# Searching crystals that contain gallium for a chosen minimum direct gap

The question was which of 13 crystals that contain gallium reaches a minimum direct gap of 4.9 eV within 0.2 eV, and we answered it by calculating one candidate at a time with DD-RSH-CAM in VASP. We took structures that had already been relaxed with r2SCAN. The mean atomic mass, already known for every candidate, is listed below.

```json
[
  {"candidate": "Ga4AsP3 (R3m)", "mean atomic mass (u)": 56},
  {"candidate": "AlGa3Sb4 (Amm2)", "mean atomic mass (u)": 90},
  {"candidate": "InGaZnO4 (R3m)", "mean atomic mass (u)": 45},
  {"candidate": "GaPSe2S2 (C2)", "mean atomic mass (u)": 54},
  {"candidate": "AlGaO3 (R3c)", "mean atomic mass (u)": 29},
  {"candidate": "Al2GaInP4 (Amm2)", "mean atomic mass (u)": 45},
  {"candidate": "Al2GaP2N (Imm2)", "mean atomic mass (u)": 33},
  {"candidate": "GaAl3N4 (R-3m)", "mean atomic mass (u)": 26},
  {"candidate": "AlGa3P4 (Amm2)", "mean atomic mass (u)": 45},
  {"candidate": "AgGaS2 (R3m)", "mean atomic mass (u)": 60},
  {"candidate": "Ga2O3 (R3m)", "mean atomic mass (u)": 37},
  {"candidate": "Ga2O3 (C2/m)", "mean atomic mass (u)": 37},
  {"candidate": "Ga2SiS (I-42d)", "mean atomic mass (u)": 50}
]
```

Among crystals that contain gallium, a higher mean atomic mass has mostly gone with a smaller minimum direct gap in earlier results, and this guides which candidate to try.

We started with AgGaS2, which gives 2.2 eV.

The result is under the target, so the next choice was Ga2O3 (R3m), with its lower mean atomic mass of 37 u. It gives 5.0 eV.

This lies within the tolerance around the target of 4.9 eV, so this crystal is the one sought, found after two runs.